Screening crystals that contain barium for a target formation energy

The aim is to find which of 11 crystals that contain barium has a formation energy of -2.096 eV/atom, within 0.060 eV/atom. The formation energy is calculated for one candidate at a time with HSE06 in VASP. Earlier calculations provide the volume per atom of all candidates. They are collected in the table below.

```
candidate	volume per atom (Å³)
Ba2HfTiO6 (Fm-3m)	13.423
BaSbO3 (R-3)	15.147
Ba2TiPbO6 (Fm-3m)	13.964
Ba2LaTaO6 (C2/m)	16.075
Ba2Ca2BiAsS (I4mm)	34.337
Ba4ZrHfTi2O12 (I4/mmm)	13.616
BaTaNO2 (P4mm)	14.181
BaSnPbO4 (Cmc2_1)	16.213
BaGeF6 (R-3m)	14.068
BaSr3Ni4O8 (Imm2)	14.470
BaCaScTaO6 (F-43m)	13.409
```

The choice is guided by earlier results for crystals that contain barium: a higher formation energy is mostly found where the volume per atom is larger.

For the first candidate, BaSnPbO4, the formation energy comes out as -1.861 eV/atom. Since the value is above the target, a crystal with a smaller volume per atom is chosen next. This is BaTaNO2 (14.181 Å³), which gives -2.469 eV/atom. On a linear estimate, the target corresponds to a volume per atom of about 15.428 Å³. Among the candidates not yet tried, BaSbO3 is closest with 15.147 Å³. Its result is -2.072 eV/atom. This crystal meets the target, which ends the search.